# Finding a crystal with a set surface energy among films that contain indium

The task is to find which of 12 films that contain indium has a surface energy of 0.306 J/m², within 0.050 J/m². The surface energy is calculated for one candidate at a time, with PET-MAD-S 1.6 in UPET 0.3.1.

The following table gives the mean nearest-neighbour distance of each candidate. The values come from earlier calculations.

| candidate | crystal structure | film | mean nearest-neighbour distance (Å) |
|---|---|---|---|
| GaIn2Sb2As(010) | Imm2 | 11.4 Å | 2.780 |
| Sc2AlIn3N6(010) | C2/m | 14.3 Å | 2.141 |
| AlInCu2O4(11-20) | P-3m1 | 7.8 Å | 1.873 |
| In2MoO6(001) | P4_2/mnm | 14.4 Å | 1.959 |
| InBAs2(11-20) | R3m | 5.7 Å | 2.140 |
| InBAsN(11-20) | R3m | 5.2 Å | 1.764 |
| InAuPdSn(11-20) | P3m1 | 6.3 Å | 2.693 |
| In4Cu(110) | Ccce | 10.9 Å | 2.629 |
| AlInSbP(11-20) | R3m | 8.5 Å | 2.468 |
| AlGa3InAs5(010) | Imm2 | 6.1 Å | 2.472 |
| InPb4Te5(100) | I4/mmm | 4.5 Å | 3.006 |
| Ga2InSb2P(11-20) | P3m1 | 4.3 Å | 2.499 |

Within films that contain indium, the surface energy is mostly lower where the mean nearest-neighbour distance is larger. This rule from earlier results directs the search.

1. A first calculation for In2MoO6(001) yields a surface energy of 1.444 J/m².
2. Too high a value calls for a larger mean nearest-neighbour distance. The next candidate is GaIn2Sb2As(010), at 2.780 Å. The result is 0.344 J/m².

This value is close enough to the target. No further crystal is checked.